The runs below seek the biaxial strain in the (0001) plane at which BeTe (wurtzite) has a band gap of 1.87 eV, within 0.02 eV. All of them were carried out with PBE in Elk 10.4.9. Calculations in this data set can be run only at -3.6, -2.4, -1.2 and 0 %, and no intermediate settings are available.

At 0 %, the starting point, the calculation yields 2.24 eV. The search began at one end of the settings, where the result turned out too high. Only one direction was left open after that, and the following run, at -2.4 %, gave 2.05 eV. A straight line through the last two runs reaches the target at about -4.7 %. The nearest available setting is -3.6 %, and the run there gives 1.86 eV. This is within the tolerance of the target, so the search ended here after three runs.